I want to know at which pressure the lattice parameter c of Mg3TeSeS (P3m1) reaches 10.543 Å, within 0.007 Å. I answer this with PBE calculations in GPAW. The available runs cover 0, 0.5, 1 and 2 GPa and nothing in between.

At 2 GPa the result is 10.404 Å. With the value too low, I used what is known from physics: pressure usually shortens the lattice parameters. That pointed me to 1 GPa, and the run gave 10.471 Å. Drawing a straight line through the last two results puts the target at about -0.07 GPa. At 0 GPa, the nearest setting I can use, the result is 10.544 Å. This result meets the target within the tolerance, and three runs were enough.